The task is to find, among 9 crystals of three elements, a crystal whose formation energy is -1.9057 eV/atom within 0.0500 eV/atom. Each candidate is computed in turn with PBE in VASP 6.6.1. For each candidate, the mean nearest-neighbour distance from earlier calculations is listed here.

```
candidate         mean nearest-neighbour distance (Å)
YZnSn (Imma)                                   2.9727
Mn2CoPd (P-6m2)                                2.5586
PdPtGe (P-62m)                                 2.5378
AuSn8Sb (C222)                                 2.9504
TiAl3N4 (P-43m)                                1.9274
ZrSi4Ge5 (I-4m2)                               2.4498
Zr2HgN2 (P4mm)                                 2.2137
CoNi2Pt (P2/m)                                 2.5790
PBrF4 (P4/nmm)                                 1.8021
```

To guide the choice, we use a trend from earlier results for crystals of three elements: those with a larger mean nearest-neighbour distance mostly have a higher formation energy.

Starting with Mn2CoPd, the calculation gives a formation energy of 0.1314 eV/atom. To bring the value down, PBrF4 is calculated (mean nearest-neighbour distance 1.8021 Å, smaller): -1.8909 eV/atom. This is the crystal we were looking for, so the search ends.